Finding a target ionisation energy among films with (001) faces that contain antimony

Which of 10 films with (001) faces that contain antimony has an ionisation energy of 3.48 eV, within 0.09 eV? We calculate the ionisation energy with PBEsol in the unnamed plane-wave code, one candidate at a time.

We already know the mean nearest-neighbour distance of every candidate from earlier calculations. Here they are.

```
candidate         crystal structure                     film  mean nearest-neighbour distance (Å)
Na3SbSe4(001)                 I-43m                   14.8 Å                                2.692
KNa2SbS4(001)                 I-42m                    7.8 Å                                2.578
Rh4SbAs3Te4(001)                  –  12 Å, Sb at the surface                                2.494
FeSbTe(001)                  P2_1/c                   17.6 Å                                2.472
Li9Bi2Sb(001)                  Immm                   21.0 Å                                2.783
LaSbO4(001)                    Pbcn                    7.7 Å                                2.009
ZnSb(001)                      Pbca                   12.1 Å                                2.586
NaSb(001)                    P2_1/c                   11.0 Å                                3.022
InSb(001)                      Pa-3                    7.9 Å                                2.793
PtSbAs(001)                   P2_13                    6.2 Å                                2.483
```

Earlier results for films with (001) faces that contain antimony show that a larger mean nearest-neighbour distance mostly goes with a lower ionisation energy. This guides the choice.

We calculate KNa2SbS4(001) first. It gives 6.22 eV.

Since the result is too high, we choose a crystal with a larger mean nearest-neighbour distance. This is InSb(001), at 2.793 Å. Its result is 4.46 eV.

From a straight line through the two most recent points, a mean nearest-neighbour distance of about 2.913 Å is expected to meet the target. Among those left, NaSb(001) (3.022 Å) is nearest, and its result is 3.49 eV.

So this is the crystal we were looking for.